At which biaxial strain in the (001) plane does the band gap of Sr2TiO4 (I4/mmm) reach 1.88 eV, to within 0.01 eV? We answer this with LDA calculations in GPAW. We took the structures as relaxed with PBEsol and did not relax them again. The set of possible settings is limited to 0, +0.5, +1 and +1.5 %.

We start at 0 % and obtain 1.97 eV. Starting from an extreme setting gave a value that is too high. That leaves settings on one side only, and the next run, with +1 %, gives 1.90 eV.

From the last two runs, a linear estimate places the target at about +1.29 %. At +1.5 %, the nearest available setting, we obtain 1.87 eV. That is close enough to the target of 1.88 eV, and the search stops.

All of the runs mentioned so far are collected below in the order they were made.

```
strain (%)  band gap (eV)
0                    1.97
1                    1.90
1.5                  1.87
```